The task is to find, among 16 crystals of space group Amm2, a crystal whose formation energy is −1.47 eV/atom. A deviation of 0.10 eV/atom is allowed. The calculations use PBEsol in CP2K 2026.2, one crystal after another.

Each candidate's mean nearest-neighbour distance is known from earlier calculations and is shown in the table.

```
candidate,mean nearest-neighbour distance (Å)
AlGa2InAs4,2.50
SrZr2PbO6,2.14
ZrHf3Si8,2.56
Al2GaInAs3P,2.47
TiWSi4,2.56
ZrTi3Si8,2.51
Ba2HfTiO6,2.13
TiWO5,1.87
Ag2IBr,2.78
GeSnO3,1.99
Sr2TiSnO6,2.09
KHf2AlO6,1.96
CaNb2PbO6,2.14
AlGa2InP4,2.39
TaVBi2O10,1.89
ZrHf2Pb3O9,2.12
```

For crystals of space group Amm2, earlier results link the two properties: a larger mean nearest-neighbour distance mostly comes with a higher formation energy. This tells us which candidate to try. The search begins with GeSnO3, which gives −1.19 eV/atom. This is too high. So we pick a crystal with a smaller mean nearest-neighbour distance: TaVBi2O10, with 1.89 Å. It gives −1.43 eV/atom. The search ends here, since this crystal is the one we looked for.